### Tuning the minimum direct gap of MoTe2 (P6_3/mmc) by means of the biaxial strain in the (0001) plane

Target: a minimum direct gap of 0.90 eV for MoTe2 (P6_3/mmc), within 0.01 eV. The setting varied is biaxial strain in the (0001) plane, and each run is carried out with rVV10 in VASP. Before these calculations, all structures had been relaxed with rev-vdW-DF2. Runs are possible at -0.75, 0, +0.75 and +1.5 % and at no other setting.

At 0 %, the initial run yields 1.01 eV. The value is above the target. With only one point, the direction is not yet known, so the next run is at −0.75 %, giving 1.06 eV. A straight line through the last two runs reaches the target at about +1.65 %. The nearest available setting is +1.5 %, which gives 0.90 eV. This meets the target of 0.90 eV within the tolerance, which concludes the search.